To find a crystal among 12 films with (001) faces with an ionisation energy of 5.103 eV (within 0.100 eV), I calculated candidates one at a time using LDA in SIESTA. All calculations start from structures already relaxed with PBE.

Here is the band gap for each candidate, taken from earlier calculations:

```
candidate,crystal structure,film,band gap (eV)
Al4SiO8(001),C2/m,14.8 Å,2.434
ScInN2(001),–,"9 Å, In at the surface",0.346
SnS2(001),Fd-3m,10.5 Å,0.718
OsS2(001),Pa-3,5.7 Å,0.476
Nb3N5(001),Cmcm,15.5 Å,0.807
SrMoO4(001),I4_1/a,12.2 Å,3.478
HfO2(001),P2_1/c,5.2 Å,4.094
SiGe4(001),C2/m,"5.5 Å, H-capped",2.072
NaBiSe2(001),Fd-3m,9.1 Å,1.225
CaSnO3(001),Pnma,5.6 Å,1.758
CdAs(001),Pbca,4.1 Å,1.170
Ag2SO4(001),Fddd,15.3 Å,1.148
```

To pick the next candidate, it helps that earlier results for films with (001) faces show the ionisation energy mostly rising with the band gap: a larger band gap tends to mean a higher ionisation energy.

For ScInN2(001), the first candidate, the calculation gives 4.335 eV. That is too low, so a crystal with a larger band gap comes next: NaBiSe2(001), whose band gap is 1.225 eV. It gives 5.059 eV. This crystal matches 5.103 eV within tolerance, which ends the search.